La4Zr3O12 (R-3): biaxial strain in the (10-10) plane required for a specified density

This search looks for the biaxial strain in the (10-10) plane that brings the density of La4Zr3O12 (R-3) to 6.450 g/cm³, to within 0.010 g/cm³, using PBE calculations in VASP 6.6.1. Calculations can be performed at -1.6, -0.8, 0, +0.8 and +1.6 % only.

At 0 %, the first run yields 6.353 g/cm³. It is known that stretching a crystal usually lowers its density. As the value so far is too low, −0.8 % is the appropriate next setting. It yields 6.417 g/cm³. The last step went the right way but not far enough. The next run goes further, to −1.6 %, and gives 6.481 g/cm³. Between −1.6 % and −0.8 % the result passes the target of 6.450 g/cm³, but both values stay outside the tolerance and no further setting is available. The best result is 6.481 g/cm³, at −1.6 %. A straight line through the two results reaches the target at about −1.21 %.